At what strain along [110] under uniaxial stress does the minimum direct gap of CdTe (zinc blende) reach 0.789 eV, within 0.005 eV? We answer this with PBEsol+D3 calculations in SIESTA. The settings open to us are limited to 0, +0.8, +1.6 and +2.4 %.

At +2.4 % the result is 0.777 eV. The opening run used the end setting and fell short. Only one side of the range is left to try, so the next run uses +0.8 %, giving 0.833 eV. The target is enclosed by +0.8 % and +2.4 %. A run at +1.6 %, between them, yields 0.804 eV. No available setting hits 0.789 eV closely enough. It sits between the values for the neighbouring settings +1.6 % and +2.4 %, with +2.4 % the closer at 0.777 eV. A linear estimate between the two reaches the target at about +2.04 %.